# The strain along [001] under uniaxial stress that gives ZrHfTiGeO8 (I-4) a chosen uniaxial stress

At which strain along [001] under uniaxial stress does the uniaxial stress of ZrHfTiGeO8 (I-4) reach −4.3 GPa? A deviation of 0.4 GPa is allowed. The runs use PBEsol in GPAW. The settings at which a calculation may be performed are restricted to -1.5, -0.75, +0.75 and +1.5 %.

Start at +1.5 %. The result is 3.9 GPa.

So far the result was too high. It is known that more stretching needs more tensile stress. That pointed to +0.75 % as the next setting. The run gave 2.0 GPa.

A linear estimate from the last two runs points to about −1.74 %. The run at −1.5 % is the nearest possible. Its value is −4.4 GPa.

The value is close enough to the target. No further runs are needed.